At which pressure does the mean nearest-neighbour distance of Sr2HfSnO6 (P4/mmm) reach 2.1805 Å within 0.0020 Å? Determined by calculations with MACE-MPA-0+D3(BJ) in MACE. Calculations can be run at 0, 2.5, 5, 7.5 and 10 GPa and at no other settings.

At 0 GPa: 2.2105 Å. The result is too high, and pressure usually brings the atoms closer together. The search therefore continues with 5 GPa, giving 2.1892 Å. A straight line through the last two runs reaches the target at about 7.0 GPa. The nearest available setting, 7.5 GPa, gives 2.1797 Å. That matches 2.1805 Å within tolerance, and the search stops here, after three runs.

Below are all runs, in the order they were made.

```
pressure (GPa),mean nearest-neighbour distance (Å)
0,2.2105
5,2.1892
7.5,2.1797
```